# Setting the mean nearest-neighbour distance of BP (wurtzite) through the choice of thickness of a film with (11-20) faces

We seek the thickness of a film with (11-20) faces at which the mean nearest-neighbour distance of BP (wurtzite) reaches 1.9236 Å within 0.0010 Å, using calculations with PET-OMat-S in UPET. Calculations are available only at 4.7, 6.3, 7.9 and 9.5 Å.

We start at 7.9 Å, which gives 1.9182 Å. Too low, but with one run the direction is unknown. A second run at 6.3 Å gives 1.9035 Å. The result moved away from the target, so the next run is at 9.5 Å in the opposite direction. It gives 1.9240 Å. The target of 1.9236 Å is thus met within tolerance, after three runs.